Search over thickness of a film with (11-20) faces for the surface energy of AsP (R3m)

Goal: find the thickness of a film with (11-20) faces at which the surface energy of AsP (R3m) reaches 0.90 J/m², within 0.01 J/m². Calculated with PBEsol in GPAW with local orbitals. The available settings are 5.4, 10.9, 16.3 and 21.8 Å. Nothing in between can be run.

Started at 21.8 Å. Result: 0.94 J/m². Too high at the first run, which sat at the edge of the settings. So we can only go one way. The next run uses 16.3 Å. Result: 0.90 J/m². This meets the target of 0.90 J/m². Done after two runs.